The density of crystals that contain tungsten and the choice of a candidate

Among 14 crystals that contain tungsten, one with a density of 8.798 g/cm³ to within 0.400 g/cm³ is sought. Each candidate in turn is calculated with SevenNet-0 in SevenNet.

The search can draw on the mean atomic mass of each candidate, already known and given in the table below.

| candidate | mean atomic mass (u) |
|---|---|
| Ta3W2N5 (P-6m2) | 98.1 |
| ZrTaW2 (P2/m) | 160.0 |
| NbW2 (Fmmm) | 153.5 |
| WSnO5 (Amm2) | 54.6 |
| Ta4NbWCN5 (Pm) | 90.2 |
| TaW3 (Cmmm) | 183.1 |
| K2TiWO6 (Amm2) | 40.6 |
| TiW2CN2 (P-6m2) | 75.9 |
| Cr2WB3 (Amm2) | 53.4 |
| HfWC2 (P-6m2) | 96.6 |
| Hf3Ta2WN6 (P-6) | 97.1 |
| W2MoSi6 (C222) | 70.2 |
| Mn3W (Fm-3m) | 87.2 |
| WMo2N3 (P6_3/mmc) | 69.6 |

Since earlier results for crystals that contain tungsten mostly pair a higher mean atomic mass with a higher density, the candidates are chosen accordingly.

The search starts with TiW2CN2, which gives 12.208 g/cm³.

The value exceeds the target, so the search moves to a lower mean atomic mass, taking K2TiWO6 (40.6 u). Its result is 5.237 g/cm³.

By a linear estimate, a mean atomic mass of about 58.6 u should meet the target. Among the remaining crystals, WSnO5 lies nearest with 54.6 u. Its result is 6.207 g/cm³.

The value falls short of the target, so the search moves to a higher mean atomic mass, taking W2MoSi6 (70.2 u). Its result is 8.565 g/cm³.

The value matches 8.798 g/cm³ within the tolerance, so this is the crystal sought.